The task is to find a crystal with a band gap of 1.86 eV, within 0.10 eV, among 11 crystals of four elements. The band gap of each candidate is computed separately with AM05 in SIESTA 5.4.2. Structural relaxation was carried out separately, with PBEsol, prior to these calculations.

The mean atomic mass is already known for each candidate:

```
candidate           mean atomic mass (u)
CdPbSeS (R3m)                        108
Al3Ga3As5P (Cm)                       58
SrTi2PbO6 (I-42m)                     49
ZrHfWN3 (P3m1)                        83
ZrTiPb2O6 (R3m)                       65
AlGa2InO6 (R3)                        38
HfTa2Nb2C5 (Cm)                       79
BaSr3Sn4O12 (Pmm2)                    53
Zn2CdSeS2 (Imm2)                      64
KYSi2O6 (I-42m)                       28
ZrHf2NbO8 (Pmm2)                      56
```

Earlier results for crystals of four elements show that those with a higher mean atomic mass mostly have a smaller band gap. This guides the choice of the next candidate. A first calculation, for KYSi2O6, yields a band gap of 3.49 eV. The result exceeds the target. We therefore choose Al3Ga3As5P, whose mean atomic mass is higher (58 u), and obtain 1.40 eV. This is too low, so a crystal with a lower mean atomic mass is tried next: BaSr3Sn4O12, whose mean atomic mass is 53 u. It gives 1.47 eV. The result falls short of the target. We therefore choose SrTi2PbO6, whose mean atomic mass is lower (49 u), and obtain 1.87 eV. This is the required crystal. The search took four runs.